Crystals that contain iodine with a chosen effective hole mass

Question: which of 10 crystals that contain iodine has an effective hole mass of 0.88 mₑ, within 0.08 mₑ? The effective hole mass is calculated with PBE in VASP, one candidate at a time. Below is the minimum direct gap for each candidate, taken from earlier calculations.

| candidate | minimum direct gap (eV) |
|---|---|
| Na3ScI4F2 (I4/mmm) | 2.7 |
| K2Zn3P2I2 (Ima2) | 2.5 |
| CsGeI3 (P4/mbm) | 0.6 |
| Zn2GeP2I2 (C2) | 0.9 |
| BaPbI2F2 (R-3m) | 2.3 |
| CsSnI2Cl (P4/mmm) | 0.5 |
| Cs2RbPb3I9 (P-3m1) | 1.5 |
| Cs2GePbI6 (P4/mmm) | 0.9 |
| RbGeI3 (P2_1/m) | 2.6 |
| CuI (zinc blende) | 1.1 |

Earlier results for crystals that contain iodine show a trend. Those with a larger minimum direct gap mostly have a larger effective hole mass. This guides the choice.

Zn2GeP2I2 is calculated first. It gives 0.71 mₑ. The value falls short. The choice moves to a larger minimum direct gap: CuI, at 1.1 eV. It gives 0.41 mₑ. For CuI the value went the wrong way. The rule of thumb failed here. The minimum direct gap is not the only factor. The search continues. Since the result is too low, the next candidate has a larger minimum direct gap. This is Cs2RbPb3I9, with 1.5 eV. Its result: 0.15 mₑ. The result for Cs2RbPb3I9 moved away from the target. This goes against the rule of thumb. So the minimum direct gap is not all that counts. The search goes on. Since the result is too low, the next candidate has a larger minimum direct gap. This is K2Zn3P2I2, with 2.5 eV. Its result: 0.89 mₑ. This is the crystal that was sought.